My aim was to find the biaxial strain in the (001) plane for which the mean nearest-neighbour distance of Na2CO3 (C2/m) comes to 1.678 Å with an accuracy of 0.001 Å. I did this with PBE in the unnamed code. Runs were possible only at -1.5, -0.75, 0, +0.75 and +1.5 %, so I had to choose from these values.

I started at 0 % and got 1.691 Å. The value so far was too high. Since stretching a crystal usually moves its atoms apart, I moved to -0.75 %, which gave 1.685 Å. From a linear estimate based on the last two runs, the target should be at about -1.63 %. I ran the closest available setting, -1.5 %, and got 1.678 Å. The result is within the tolerance, which ended the search after three runs.

For reference, the table gives each of these runs in the sequence I ran them.

| strain (%) | mean nearest-neighbour distance (Å) |
|---|---|
| 0 | 1.691 |
| -0.75 | 1.685 |
| -1.5 | 1.678 |